**A screen of films with (110) faces that contain lithium for a chosen work function**

The aim was to identify which of 11 films with (110) faces that contain lithium had a work function of 3.23 eV within 0.03 eV. Candidates were calculated one after the other with r2SCAN in the unnamed plane-wave code. The following table lists the candidates together with their mean nearest-neighbour distance, taken from earlier calculations.

| candidate | crystal structure | film | mean nearest-neighbour distance (Å) |
|---|---|---|---|
| Li2GaAu(110) | F-43m | 6.5 Å | 2.58 |
| Li5Cd2(110) | – | 11 Å, Cd at the surface | 2.87 |
| LiHf2Cd(110) | – | 9 Å, Li at the surface | 2.92 |
| Li2PtSb(110) | F-43m | 18.0 Å | 2.65 |
| LiGaAu(110) | half-Heusler | 6.4 Å | 2.52 |
| Li7Sn2(110) | Cmmm | 11.9 Å | 2.67 |
| LiAg(110) | CsCl type | 6.7 Å | 2.66 |
| LiNi2Sn(110) | Heusler | 4.2 Å | 2.50 |
| Li(110) | bcc | 12.1 Å | 2.95 |
| Li5Sc2(110) | – | 11 Å, Sc at the surface | 3.04 |
| LiMgBi(110) | half-Heusler | 11.4 Å | 2.80 |

Earlier results for films with (110) faces that contain lithium showed that those with a larger mean nearest-neighbour distance mostly had a smaller work function. This trend guided the choice of candidates.

The calculation for LiHf2Cd(110), the first candidate, yielded 3.45 eV. To lower the result, we selected Li5Sc2(110), whose mean nearest-neighbour distance of 3.04 Å was larger, and obtained 3.21 eV. This value fell within the tolerance, so the crystal was accepted and the search was concluded.